### Search over biaxial strain in the (010) plane for a target volume per atom in Sc4AlN5 (C2/m)

The objective was a volume per atom of 10.633 Å³ (tolerance 0.030 Å³) for Sc4AlN5 (C2/m), adjusted through the biaxial strain in the (010) plane. Runs were done in VASP with PBE. The calculations could be set up at -2, -1, 0, +1 and +2 % and at no other settings.

The starting point was 0 %. The result was 10.970 Å³. The last result was too high. The next setting, -1 %, was chosen on the side indicated by the fact that stretching a crystal usually gives it more volume. It gave 10.802 Å³.

A straight line through the last two runs reached the target at about -2.0 %. The nearest available setting was -2 %, which gave 10.639 Å³. This was within the tolerance, and the search ended after three runs.

The runs described above are listed below in the order in which they were carried out.

```
strain (%)	volume per atom (Å³)
0	10.970
-1	10.802
-2	10.639
```